## Screening crystals that contain oxygen by transverse speed of sound

Using PET-OMat-S in UPET, we search 10 crystals that contain oxygen for one with a transverse speed of sound of 2.479 km/s, allowing a deviation of 0.060 km/s. Candidates are calculated one at a time.

Before the search begins, the mean atomic mass is known for every candidate. The table lists these values.

```
candidate  structure  mean atomic mass (u)
Li2NiCuO4      I-4m2                 25.01
ZnCdNi4O8        I-4                 38.61
LaCrSO2       P4/mmm                 50.99
Y3TiO6         P-62m                 41.06
FeNiO2         Fd-3m                 36.63
MgAl2O4       spinel                 20.32
K2IrMoO6      P4/mmm                 46.24
La4CdS6O      P6_3mc                 73.03
HfWO5           Pmm2                 63.19
CeO2        fluorite                 57.37
```

We can narrow the search with a trend seen in earlier results for crystals that contain oxygen: those with a higher mean atomic mass mostly have a lower transverse speed of sound.

The first candidate is Y3TiO6, with a transverse speed of sound of 2.778 km/s. The value lies above the target. We therefore choose a crystal with a higher mean atomic mass, namely K2IrMoO6 (46.24 u), which gives 3.945 km/s. Here the rule of thumb fails: the result for K2IrMoO6 lies further from the target. Other things besides the mean atomic mass matter, and we go on. Since the result is above the target, we look for a higher mean atomic mass. La4CdS6O, at 73.03 u, gives 2.289 km/s. Since the result is below the target, we look for a lower mean atomic mass. HfWO5, at 63.19 u, gives 2.444 km/s. That is close enough to 2.479 km/s, and the search among the crystals is complete.